The question is which shear strain between [11-20] and [1-100] brings the mean nearest-neighbour distance of Al2Ga2InSb5 (R3m) to 2.7058 Å, within 0.0004 Å. Calculations with PET-OMat-S in UPET answer it. The set of possible settings is limited to 0, +1.8, +3.6 and +5.4 %.

Starting at 0 % yields 2.7087 Å. The first setting lay at the edge of the range. The resulting value was too high. The search could only continue in one direction. It continued with +1.8 %. The value there is 2.7075 Å.

A straight line through the last two runs reaches the target near +4.4 %. The nearest available setting is +3.6 %. It gives 2.7060 Å. This is within the tolerance. The search ends.